## Finding the share of Hf replaced by Zr that gives HfO2 (P4_2/nmc) a chosen band gap

Calculations with r2SCAN in VASP seek the share of Hf replaced by Zr at which the band gap of HfO2 (P4_2/nmc) equals 4.99 eV, within 0.03 eV. Structure relaxation was done earlier, with PBEsol. Calculations are available only at 0, 25, 50, 75 and 100 %.

The first run, at 75 %, gives 4.72 eV. The value is below the target. The direction is not yet known, so a second run follows at 25 %. The result is 5.00 eV. The result lies within the tolerance. No further runs were needed. Between the runs, an interpolation puts exactly 4.99 eV at about 26.8 %.